Among 13 crystals that contain oxygen, a Debye temperature of 307.7 K, within 10.0 K, is sought. Each candidate is calculated in turn with MACE-MPA-0 in MACE.

For each candidate, the volume per atom from earlier calculations is:

```json
[
  {"candidate": "ZnAg2SnO4", "structure": "C2/m", "volume per atom (Å³)": 14.2},
  {"candidate": "MnGeO3", "structure": "R3c", "volume per atom (Å³)": 10.6},
  {"candidate": "SrCaHf2O6", "structure": "Pmm2", "volume per atom (Å³)": 14.1},
  {"candidate": "PbSb2O6", "structure": "R-3m", "volume per atom (Å³)": 13.6},
  {"candidate": "Hf8O13", "structure": "R-3", "volume per atom (Å³)": 14.3},
  {"candidate": "SiGeO4", "structure": "F-43m", "volume per atom (Å³)": 19.2},
  {"candidate": "Al2CuO4", "structure": "spinel", "volume per atom (Å³)": 9.7},
  {"candidate": "Mg4HfSnO8", "structure": "C2/m", "volume per atom (Å³)": 12.0},
  {"candidate": "SrCaRu2O6", "structure": "Amm2", "volume per atom (Å³)": 12.1},
  {"candidate": "Ba3EuO4", "structure": "Pm-3m", "volume per atom (Å³)": 20.8},
  {"candidate": "Zn4Ga2O7", "structure": "P6_3/mmc", "volume per atom (Å³)": 11.7},
  {"candidate": "HfPbO3", "structure": "cubic perovskite", "volume per atom (Å³)": 14.4},
  {"candidate": "YWO4", "structure": "Cmmm", "volume per atom (Å³)": 13.6}
]
```

Among crystals that contain oxygen, those with a larger volume per atom have mostly had a lower Debye temperature in earlier results, and the search uses this.

PbSb2O6 is calculated first and gives 395.7 K. Too high. Next is a crystal with a larger volume per atom: HfPbO3, at 14.4 Å³. It gives 401.2 K. The result for HfPbO3 moved away from the target, against the rule of thumb, so volume per atom is not all that counts. Since the result lies above the target, I pick SiGeO4, whose volume per atom is larger at 19.2 Å³. It gives 527.5 K. Against the rule of thumb, SiGeO4 moved the result away from the target. The volume per atom does not decide alone. Since the value is too high, I chose Ba3EuO4, with a volume per atom of 20.8 Å³, which is larger. The result is 301.0 K. The result is within the tolerance. This crystal is the one sought, found after four runs.